We look for the pressure that brings the change in volume per atom of RuSi (P2_13) to -1.3 %, to within 0.1 %, calculating with PBE in the unnamed plane-wave code. The settings available for the runs were 1.5, 3, 4.5 and 6 GPa, and no others.

The search begins at 4.5 GPa, with a result of -2.0 %. That is too low, and one run does not tell us which way to go, so a second run follows at 6 GPa. It gives -2.7 %.

Going by a straight line through the last two runs, the target lies at about 3.0 GPa. So the next run is at 3 GPa, the nearest possible setting, which gives -1.4 %. Since the result now agrees with the target within the tolerance, no further runs are needed.

The table below lists all the runs described above, in the order in which they were made.

| pressure (GPa) | change in volume (%) |
|---|---|
| 4.5 | -2.0 |
| 6 | -2.7 |
| 3 | -1.4 |